Target density within crystals of the Cu3Au type that contain copper

We want a crystal with a density of 11.1 g/cm³, within 0.2 g/cm³, from a list of 11 crystals of the Cu3Au type that contain copper. Method: MACE-MPA-0, program: MACE, one candidate per run. The mean atomic mass of each candidate is already known:

```
candidate	mean atomic mass (u)
Cu3As	66.4
Ti3Cu	51.8
AlCu3	54.4
Cu3Pd	74.3
TaCu3	92.9
GaCu3	65.1
InCu3	76.4
Cu3Pt	96.4
Co3Cu	60.1
Cu3Si	54.7
NiCu3	62.3
```

Earlier work on crystals of the Cu3Au type that contain copper suggests a rule of thumb: where the mean atomic mass is higher, the density is mostly higher too. We follow it here.

Run 1 is NiCu3, and the density comes out as 8.8 g/cm³.

Below target. Next is InCu3, with a higher mean atomic mass (76.4 u). Result: 8.8 g/cm³.

Too low, so we chose Cu3Pt, with a higher mean atomic mass of 96.4 u. It gives 12.3 g/cm³.

The linear estimate points to a mean atomic mass of about 89.5 u. Closest among the rest is TaCu3, with 92.9 u. Result: 11.1 g/cm³.

So this crystal is the one the search was after. Done after four runs.